### Matching a wanted density within a set of crystals that contain cobalt

Which of these 14 crystals that contain cobalt has a density of 6.8 g/cm³, within 0.3 g/cm³? To find out, we calculate the density candidate by candidate, with TPSS in VASP. The table below lists the mean atomic mass of each candidate, which is already known.

```
candidate,structure,mean atomic mass (u)
CoNiSi2,Pmm2,43.4
Mn2CoPt,P4/mmm,91.0
ZrHfCo4,F-43m,84.2
CoNi2PtSi4,Pm,60.5
MnFeCoPt,P4mm,91.2
TiCoNiIr,Pmmm,89.4
Co2Pd,P4/mmm,74.8
FeCo,CsCl type,57.4
CoNi4PdPt2,Pmmm,98.8
CoNiIrW,Pmmm,123.4
NbCoNiIr,Pmmm,100.7
CoNiIrMo,Pmmm,101.4
TiCo,CsCl type,53.4
MnCoPdPt,P4mm,103.8
```

In earlier results for crystals that contain cobalt, crystals whose mean atomic mass is higher mostly have a density that is higher. This gives us a reasonable order in which to try the candidates.

We begin with ZrHfCo4, which gives 10.6 g/cm³.

This is too high, so we turn to a crystal with a lower mean atomic mass: TiCo, whose mean atomic mass is 53.4 u. It gives 6.8 g/cm³.

The result lies within the tolerance, which makes this the crystal sought. No further candidates need to be checked.